This section determines which biaxial strain in the (0001) plane brings the Fermi velocity of ZrMoN2 (P-3m1) to 3.359 ×10⁵ m/s within 0.010 ×10⁵ m/s, using PBE in Elk. Before these calculations, all structures were relaxed with PBEsol. Calculations are available only at 0, +0.5, +1 and +1.5 %.

Beginning at +1 %, the calculation returns 3.334 ×10⁵ m/s. The value falls short of the target, but one run alone does not reveal the direction to go. A second run at 0 % gives 3.473 ×10⁵ m/s. With the target bracketed by 0 % and +1 %, the next calculation uses +0.5 %, yielding 3.399 ×10⁵ m/s. The neighbouring settings +0.5 % and +1 % give results on either side of 3.359 ×10⁵ m/s, both outside the tolerance. No setting in the search satisfies it. The best available is +1 %, with 3.334 ×10⁵ m/s, while a linear estimate puts the target at about +0.81 %.